Here there are 10 crystals that contain tungsten, and the goal is the one whose Debye temperature comes to 404.7 K, within 10.0 K. Each candidate is calculated separately with HSE06, using the unnamed plane-wave code.

Each candidate's mean atomic mass is already available, as listed here:

| candidate | structure | mean atomic mass (u) |
|---|---|---|
| WMo3N4 | P-3m1 | 66 |
| W2Si3Ge | Amm2 | 87 |
| NbAl10W | P312 | 46 |
| TiAlWC | P-3m1 | 68 |
| Ti6Co2NiW3 | Cmmm | 85 |
| VW2N3 | R32 | 77 |
| IrW | Pmma | 188 |
| TaW2Mo | Heusler | 161 |
| NbWMo2 | F-43m | 117 |
| WB | I4_1/amd | 97 |

What guides the choice is a trend in earlier results for crystals that contain tungsten: where the mean atomic mass is higher, the Debye temperature is mostly lower. Beginning with W2Si3Ge, we get a Debye temperature of 598.2 K. The result is too high, so a crystal with a higher mean atomic mass comes next: TaW2Mo, with a mean atomic mass of 161 u. It gives 360.0 K. The value is too low. The next choice is therefore NbWMo2, which has a lower mean atomic mass of 117 u, and its result is 411.6 K. With that result, close to 404.7 K, this crystal is the one the search was looking for.